## Among crystals that contain silicon, a crystal with the wanted longitudinal speed of sound

Out of 12 crystals that contain silicon, we want the one with a longitudinal speed of sound of 6.06 km/s within 0.10 km/s. The longitudinal speed of sound comes from vdW-DF-C09 calculations in SIESTA, done candidate by candidate. The following table collects the volume per atom of the candidates from earlier calculations.

```
candidate     structure  volume per atom (Å³)
Sr3SiO            Pm-3m                24.860
Cd2Si      antifluorite                21.803
CaSiF6            Fm-3m                15.258
Li2SiTe3           Imm2                29.452
SiSn        zinc blende                27.637
Sr2SiO4          I4/mmm                12.003
LiGaSi     half-Heusler                16.841
SiGe        zinc blende                21.876
Si2GeSn           P-4m2                24.698
Ni3Si        Cu3Au type                10.441
CdMoSiO6           P312                11.170
HfPtSi     half-Heusler                18.538
```

Earlier results tell us that for crystals that contain silicon, the longitudinal speed of sound is mostly lower when the volume per atom is larger. That guides the choice here. The first candidate is CaSiF6. Its longitudinal speed of sound comes out as 6.55 km/s. That is too high, so next we take a crystal with a larger volume per atom: HfPtSi, whose volume per atom is 18.538 Å³. It gives 4.82 km/s. From the two latest results, a straight line gives a volume per atom of roughly 16.187 Å³. Among those left, LiGaSi is nearest with 16.841 Å³, and its result is 6.02 km/s. The result lies within the tolerance, so this crystal is the one we wanted.